I want to find the biaxial strain in the (001) plane at which La2MgO4 (I4/mmm) has a band gap of 2.967 eV, within 0.007 eV. For this I use r2SCAN in VASP. The runs I have available cover -0.8, 0, +0.8 and +1.6 % and nothing in between.

I begin at 0 %, which gives 2.875 eV.

Too low, then. I do not yet know which way to move, so I try −0.8 %, which gives 2.832 eV.

From a straight line through the two latest points I estimate about +1.71 %. So I run at +1.6 %, the nearest setting available, and find 2.963 eV.

That is within the tolerance, so I stop here.